A search was made for the strain along [1-100] under uniaxial stress at which the band gap of MgTe (wurtzite) equals 3.148 eV to within 0.006 eV, using r2SCAN+rVV10 as implemented in VASP. Only the settings 0, +1, +2 and +3 % can be examined, as the runs are restricted to these values.

At +1 %, the initial run yields 3.112 eV. To learn how the value responds, a second run at 0 % follows the first, too low, result. It gives 3.145 eV. This lies within the tolerance, and the search ended there.